Determination of the biaxial strain in the (001) plane at which Ga2AsP (P-4m2) reaches a specified density

At which biaxial strain in the (001) plane does the density of Ga2AsP (P-4m2) come to 4.538 g/cm³, to within 0.009 g/cm³? Calculations with PBE in VASP 6.6.1 are used to answer this. Calculations are available only at the following settings: -1.6, -0.8, 0, +0.8 and +1.6 %.

At 0 %, the initial calculation yields 4.580 g/cm³.

So far the result is too high. It is known that stretching a crystal usually lowers its density. The search therefore moves to +1.6 %, which yields 4.497 g/cm³.

From the last two runs, a linear estimate puts the target at about +0.81 %. Of the settings available, +0.8 % lies closest, and there the result is 4.538 g/cm³.

The deviation from the target is within the tolerance, and the search stops here.